Among 16 crystals of four elements, which one has a bulk modulus of 51 GPa, within 8 GPa? SevenNet-0 calculations in SevenNet are run for one candidate at a time. Earlier calculations give the volume per atom of each candidate:

| candidate | structure | volume per atom (Å³) |
|---|---|---|
| CsNaBeF4 | P6_3 | 18.66 |
| MgCd4Se2S3 | Cm | 21.53 |
| AlGaBiSb | Pmm2 | 31.84 |
| GaInAsN | I2_12_12_1 | 19.56 |
| GaInAsN | P3m1 | 19.96 |
| AlIn2SbAs2 | P3m1 | 29.61 |
| TaWMo2P4 | Cm | 14.89 |
| TiNbRhMo | F-43m | 15.92 |
| ZrSi2GeO8 | Pm | 9.66 |
| Al2GaSb2As | P3m1 | 27.75 |
| Cd2SiGeN4 | Pc | 12.87 |
| Hf2SiSnO8 | Pmmm | 11.54 |
| Fe2Ni4CuPt | P2/m | 11.83 |
| Zr3Ti2NbN6 | C2/m | 11.33 |
| MgZn2Cd3O6 | Cm | 14.51 |
| LiMgAlF6 | P-31c | 10.25 |

For crystals of four elements, earlier results indicate that the bulk modulus is mostly lower where the volume per atom is larger. The search uses this to decide which candidate to try. Starting with AlGaBiSb gives a bulk modulus of 40 GPa. Too low, so the search moves to a smaller volume per atom. AlIn2SbAs2 has 29.61 Å³ and gives 46 GPa. This is the one that was looked for, with the target of 51 GPa met.